The question was which of 11 crystals that contain indium had an effective hole mass of 0.316 mₑ, within 0.040 mₑ. The effective hole mass was calculated for one candidate at a time with mBJ in VASP. Relaxation of the crystal structures had been carried out beforehand with PBEsol. The minimum direct gap of each candidate was already known from earlier calculations and is listed below.

| candidate | structure | minimum direct gap (eV) |
|---|---|---|
| InP | zinc blende | 1.619 |
| Li2InBiS4 | C2/m | 2.638 |
| Al3InCd2Se8 | C2 | 2.672 |
| AlIn2AsP2 | Imm2 | 1.971 |
| K2GaInSe4 | I-42m | 3.080 |
| Rb2GaInSe4 | I-42m | 3.048 |
| Ga2InP3 | R3 | 1.940 |
| ScAl2InO6 | I-42m | 3.493 |
| YScIn2O6 | R3 | 4.866 |
| InHF2 | P4/mmm | 6.051 |
| Al5InSb6 | Pm | 1.650 |

Among crystals that contain indium, earlier results had shown that a larger minimum direct gap was mostly accompanied by a larger effective hole mass. I used this to choose the next candidate.

The search began with InP, which gave 0.245 mₑ. As the result lay below the target, AlIn2AsP2 was taken next for its larger minimum direct gap of 1.971 eV, and it gave 0.313 mₑ. The search therefore ended with this crystal, which came within the tolerance of the target.